# The biaxial strain in the (111) plane at which GaCo (CsCl type) reaches the target volume per atom

At which biaxial strain in the (111) plane does the volume per atom of GaCo (CsCl type) reach 11.20 Å³, within 0.02 Å³? Calculations with OFR2 in VASP 6.6.1 are used to find out. The accessible settings are limited to -1.5, -0.75, 0, +0.75 and +1.5 %.

A first calculation at 0 % yields 11.35 Å³. The current result is too high, and stretching a crystal usually gives it more volume. This points to -0.75 % as the next setting. The run there gives 11.24 Å³.

The target has not yet been reached in this direction, so -1.5 %, further along, is tried next and gives 11.14 Å³. No available setting reaches the target of 11.20 Å³ within the tolerance. It lies between the results for the neighbouring settings -1.5 % and -0.75 %. The closer of these is -0.75 %, which gives 11.24 Å³. By linear interpolation, the target would be reached at about -1.05 %.